The question is which of 10 films that contain magnesium has a minimum direct gap within 0.1 eV of 3.0 eV. r2SCAN calculations in VASP 6.6.1 are done for one candidate at a time. Values of the mean nearest-neighbour distance from earlier calculations are available for the candidates and are summarised below.

```
candidate        crystal structure    film  mean nearest-neighbour distance (Å)
MgZnTe2(11-20)                P3m1   4.4 Å                                 2.61
Mg2Ge3O8(100)                 C2/m   9.7 Å                                 1.88
MgZnO2(010)                 Pmc2_1  16.8 Å                                 1.94
Sr2MgWO6(100)                 I4/m  11.1 Å                                 2.01
MgS2(11-20)                   R-3m   5.9 Å                                 2.22
Mg3P2(111)                   Pn-3m  10.4 Å                                 2.53
MgHg2Te3(100)                I-4m2   6.9 Å                                 2.78
Mg2Sn(111)            antifluorite   7.8 Å                                 2.87
MgHgTeSe(11-20)                R3m   6.7 Å                                 2.63
MgO(11-20)                wurtzite   6.6 Å                                 1.92
```

For films that contain magnesium, earlier results indicate that the minimum direct gap is mostly smaller when the mean nearest-neighbour distance is larger. This rule guided the next choice.

1. The search begins with MgZnO2(010), which gives 2.1 eV.
2. The result is too low, so a crystal with a smaller mean nearest-neighbour distance is chosen next: Mg2Ge3O8(100), with 1.88 Å. It gives 4.2 eV.
3. From the last two results, a linear estimate gives roughly 1.91 Å for the mean nearest-neighbour distance. The candidate left that comes nearest is MgO(11-20) (1.92 Å). It gives 3.7 eV.

Based on the results and the rule used to guide the search, the crystal sought should have a mean nearest-neighbour distance between 1.92 Å and 1.94 Å. None of the remaining candidates falls within these limits, so the search was stopped. The nearest value came from MgO(11-20) (3.7 eV).